We calculate the longitudinal speed of sound of 15 crystals that contain lutetium with SevenNet-l3i5 in SevenNet 0.13.0, one candidate at a time, until one comes within 0.10 km/s of 6.52 km/s.

The table below lists the mean nearest-neighbour distance of each candidate, taken from earlier calculations.

| candidate | mean nearest-neighbour distance (Å) |
|---|---|
| CsLuSeS (P2_1/m) | 2.94 |
| Lu2TaNbO8 (C2) | 1.97 |
| LuScAl2O6 (P2_1/c) | 1.85 |
| LaLuTa2O8 (P2) | 2.00 |
| Lu2AlGaO6 (Cm) | 1.94 |
| Lu2Pb2O7 (C2/m) | 2.11 |
| Lu3In2N5 (C2/m) | 2.36 |
| Lu3TaO7 (Cmmm) | 2.08 |
| LuNbO4 (P2_1) | 2.04 |
| LaLuAl2O6 (R3) | 1.99 |
| LaLuSO2 (P3m1) | 2.23 |
| Lu3In2P5 (C2/m) | 2.75 |
| CsLuSeS (P2/m) | 2.96 |
| LaLuAl2O6 (P2_1/c) | 1.87 |
| LuTaO4 (Cmmm) | 2.03 |

The search draws on a trend seen in earlier results for crystals that contain lutetium: a larger mean nearest-neighbour distance mostly comes with a lower longitudinal speed of sound.

For LaLuSO2, the first candidate, we get 3.46 km/s. That is too low, so we move to a crystal with a smaller mean nearest-neighbour distance: LuScAl2O6, at 1.85 Å. It gives 6.54 km/s. This crystal meets the target within the tolerance. The search took two runs in total.